Adjusting the biaxial strain in the (100) plane to obtain a chosen band gap for Al3Ga2As2P3 (Cm)

The question addressed by these PBE0@PBE calculations in GPAW is at which biaxial strain in the (100) plane the band gap of Al3Ga2As2P3 (Cm) equals 2.14 eV, within a tolerance of 0.03 eV. Before these calculations, all structures were relaxed with PBE. Runs can be performed at -4.5, -3, -1.5 and 0 %, and at no settings in between.

The first run, at 0 %, gives 2.74 eV.

The opening run sat at one end of the available settings, and the value it produced was too high. The remaining candidates all lie on one side, so −1.5 % comes next. Its result is 2.59 eV.

Moving on in the same direction, the next run at −3 % yields 2.40 eV, as the previous step was not large enough.

A straight line through the last two runs reaches the target at about −5.1 %. The nearest available setting is −4.5 %, which gives 2.15 eV.

The result lies within the tolerance, and the search is complete after four runs.